Which of 12 crystals that contain indium has a minimum direct gap of 1.990 eV, to within 0.070 eV? To find out, the minimum direct gap is calculated for one candidate at a time with r2SCAN in VASP 6.6.1.

Each candidate comes with a known mean atomic mass, listed here:

```
candidate       structure  mean atomic mass (u)
In3BiS6            P2_1/m                    75
MgIn2O4            spinel                    45
ZnIn4P4S              R3m                    68
CsInSe               Cmcm                   109
YIn3N4               R-3m                    61
InBN2               P-4m2                    38
Y6ScInN8             R-3m                    50
In2CdSe4           spinel                    94
In2CuAgTe2Se2          C2                   102
Al3GaIn2Sb3As3         Cm                    81
AlGaIn4Sb6             Cm                   107
Sc2Al2Ga2InN7        Imm2                    35
```

Looking at earlier results for crystals that contain indium, a higher mean atomic mass generally comes with a smaller minimum direct gap. This trend, limited to crystals that contain indium, shapes the search. The first candidate is In2CuAgTe2Se2, with a minimum direct gap of 0.217 eV. That is too low, so the next candidate should have a lower mean atomic mass: Sc2Al2Ga2InN7, with 35 u. It gives 1.955 eV. This is the crystal being sought, so the search ends here.